This section searches 14 crystals of three elements for one whose linear thermal expansion coefficient at 300 K equals 16.56 ×10⁻⁶/K, allowing a deviation of 1.00 ×10⁻⁶/K. Each candidate is calculated separately in Quantum ESPRESSO with PBEsol. Values of the Debye temperature, obtained in earlier calculations, are available for all candidates and are given below.

| candidate | elastic Debye temperature (K) |
|---|---|
| GaIn2N3 (P-3m1) | 505 |
| LaAlSi (I4_1md) | 410 |
| KNa3Br4 (Pm-3m) | 200 |
| Sc4SbP3 (Pm-3m) | 455 |
| BaWO4 (I4_1/a) | 259 |
| PtIrSi (half-Heusler) | 342 |
| Sr2TeSe (P4/mmm) | 234 |
| Ca2TeS (P4/mmm) | 320 |
| PbClF (P4/nmm) | 210 |
| Zr2CN (R-3m) | 724 |
| Ti4C3N (Pm-3m) | 979 |
| RbKBr2 (P4/mmm) | 153 |
| ScAl3N4 (Cm) | 730 |
| Rb4BrCl3 (Pm-3m) | 163 |

Among crystals of three elements, a higher Debye temperature has generally been found to accompany a smaller linear thermal expansion coefficient at 300 K in earlier results. The selection of candidates is guided accordingly.

The calculation for PbClF, taken first, gives 28.67 ×10⁻⁶/K. This value is too high, so a crystal with a higher Debye temperature is considered next: LaAlSi, whose Debye temperature is 410 K. It gives 9.17 ×10⁻⁶/K. A linear estimate from the last two results puts the target near a Debye temperature of 334 K. The closest remaining candidate is PtIrSi (342 K), which yields 6.28 ×10⁻⁶/K. Against the expected tendency, PtIrSi takes the value further from the target. Evidently, the Debye temperature does not determine the outcome on its own. Since the result falls short of the target, the next candidate is chosen with a lower Debye temperature. This is Sr2TeSe, with a Debye temperature of 234 K, and its calculation yields 16.11 ×10⁻⁶/K. The deviation from the target lies within the tolerance. This crystal is accordingly the one sought, found after four runs.